We want the mean nearest-neighbour distance of TaNbN2 (P-6) at 2.061 Å, within 0.002 Å. Calculations with PBE in VASP 6.6.1 tell us which share of Nb replaced by V achieves this. Runs are available at 0, 33.3, 66.7 and 100 % and at no other setting, so the answer must be one of these.

Our first setting is 100 %. It gives 2.047 Å. Our first choice is the setting at one end of the range, and the result is too low. Only one side is left to search. We continue with 66.7 %, which gives 2.061 Å. This hits the target. The answer is 66.7 %, with 2.061 Å.